**Progress on a search of crystals of three elements by band gap**

This search covers 9 crystals of three elements. The aim is a band gap of 1.64 eV, with a tolerance of 0.20 eV, and the band gap is computed with HSE06 in VASP for one candidate at a time. The crystal structures were relaxed beforehand with LDA, a different method from the one used for these values. To guide the choice, the table gives the mean atomic mass of every candidate, which we already have.

```
candidate  structure  mean atomic mass (u)
Ge2Sb2Se5         Cm                    87
AlB3P4         P-43m                    23
TaVO5             Pm                    45
LaLuO3          P3m1                    72
GaInN2          P3m1                    53
KNO3            Pnma                    20
ZrTiSe4        I-4m2                    76
Si3GeO8           C2                    24
GaIn3Sb4       P-43m                   113
```

Within crystals of three elements, earlier results link a higher mean atomic mass to a smaller band gap in most cases. This relation shapes the choice of candidates. For the first candidate, ZrTiSe4, the result is 0.00 eV. The result is below the target, which points to a crystal with a lower mean atomic mass. Next is TaVO5 (45 u), giving 1.94 eV. The last two results define a straight line that reaches the target at a mean atomic mass of about 50 u. Among those left, GaInN2 is closest (53 u), and its result is 1.56 eV. The result lies close enough to 1.64 eV, which makes this crystal the one we wanted. The search ended after three runs.